## Locating a prescribed surface energy among films with (11-20) faces

Of 11 films with (11-20) faces, one with a surface energy of 0.901 J/m², within 0.070 J/m², is sought. Each candidate is calculated in turn with MACE-MPA-0 in MACE.

The table lists the mean nearest-neighbour distance of each candidate as obtained in earlier calculations.

<table>
<tr><th>candidate</th><th>crystal structure</th><th>film</th><th>mean nearest-neighbour distance (Å)</th></tr>
<tr><td>MgZn2P2(11-20)</td><td>P-3m1</td><td>3.9 Å</td><td>2.44</td></tr>
<tr><td>CoNiSi4(11-20)</td><td>R-3m</td><td>3.8 Å</td><td>2.31</td></tr>
<tr><td>ZnInNiBi(11-20)</td><td>P3m1</td><td>6.4 Å</td><td>2.58</td></tr>
<tr><td>ZrNbCN(11-20)</td><td>R3m</td><td>6.4 Å</td><td>2.12</td></tr>
<tr><td>PtTe2(11-20)</td><td>CdI2 type</td><td>6.1 Å</td><td>2.62</td></tr>
<tr><td>HfGaAu(11-20)</td><td>P-6m2</td><td>4.5 Å</td><td>2.86</td></tr>
<tr><td>CsIBr2(11-20)</td><td>R-3m</td><td>12.8 Å</td><td>3.00</td></tr>
<tr><td>Al2AsP(11-20)</td><td>P3m1</td><td>3.9 Å</td><td>2.33</td></tr>
<tr><td>MnCoTeSe(11-20)</td><td>P3m1</td><td>8.0 Å</td><td>2.46</td></tr>
<tr><td>Sc3AlN4(11-20)</td><td>R-3m</td><td>6.2 Å</td><td>1.99</td></tr>
<tr><td>GaCuPtAs(11-20)</td><td>P3m1</td><td>5.7 Å</td><td>2.48</td></tr>
</table>

In earlier results for films with (11-20) faces, the surface energy is mostly lower where the mean nearest-neighbour distance is larger. This is used to select among the candidates. The first candidate is MnCoTeSe(11-20). Its surface energy: 0.349 J/m². Since the last result is too low, the next candidate has a smaller mean nearest-neighbour distance: ZrNbCN(11-20), at 2.12 Å, giving 2.487 J/m². The linear estimate for the mean nearest-neighbour distance is about 2.37 Å, and of the remaining candidates Al2AsP(11-20) comes nearest, with 2.33 Å. It gives 0.615 J/m². A straight line through the last two results puts the target at a mean nearest-neighbour distance of about 2.30 Å. Nearest among those left: CoNiSi4(11-20) (2.31 Å), which gives 1.456 J/m². No crystal found. The mean nearest-neighbour distance sought lies between 2.31 Å and 2.33 Å, as follows from the results so far and the rule guiding the search. None of the remaining untried candidates has a mean nearest-neighbour distance there. Closest value: 0.615 J/m², for Al2AsP(11-20).